Locating a wanted band gap among crystals that contain gallium

We look for the crystal among 12 crystals that contain gallium whose band gap is 0.32 eV, within 0.06 eV, and calculate the band gap of one candidate at a time with WC in GPAW. Before these calculations, the crystal structures had been relaxed with PBEsol. The following table gives the known mean atomic mass of all candidates.

```
candidate              mean atomic mass (u)
Ga3AlAs4 (P3m1)                        67.0
GaCo4Ru3 (P4/mmm)                      76.1
Ga3SbAsP (Cm)                          72.8
AlGa5As6 (P3m1)                        68.8
GaInS3 (C2/m)                          56.1
GaIn2As3 (Cc)                          87.4
Al2GaIn3Sb3As3 (Pmm2)                  88.2
AlGaAsN (Pmm2)                         46.4
Al2GaSb2As (Imm2)                      73.7
Ga3AlN4 (P3m1)                         36.5
GaInO3 (C2/m)                          46.5
AlGaBi2 (P3m1)                        128.7
```

For crystals that contain gallium, earlier results link a higher mean atomic mass to a smaller band gap in most cases, and the search relies on this link. The search starts with Al2GaIn3Sb3As3, whose band gap comes out at 0.00 eV. Too low, so we pick a crystal with a lower mean atomic mass. The choice is GaCo4Ru3, at 76.1 u, which gives 0.00 eV. The result falls short of the target. We turn to a crystal with a lower mean atomic mass, Ga3AlAs4 with 67.0 u, and obtain 0.60 eV. From the last two results, a linear estimate places the target at a mean atomic mass of about 71.2 u. We choose Ga3SbAsP, whose mean atomic mass of 72.8 u is nearest, and obtain 0.36 eV. This crystal is the one the search looks for, so the search ends.